For C (P6_3/mmc), we searched for the biaxial strain in the (0001) plane yielding a volume per atom of 8.82 Å³ within 0.02 Å³, with each run calculated at the rev-vdW-DF2 level in Quantum ESPRESSO 7.5. Runs can be carried out only at -1, -0.5, 0, +0.5 and +1 %, with no intermediate settings.

We began at 0 %, which yields 8.73 Å³. It is known that stretching a crystal usually gives it more volume. As the value reached so far is too low, the search moves to the side this points to, where +1 % gives 8.92 Å³.

The linear estimate based on the last two runs is about +0.47 %, and the closest setting that can be used, +0.5 %, gives 8.83 Å³. The result lies close enough to 8.82 Å³ to fall within the tolerance, and no further runs are needed.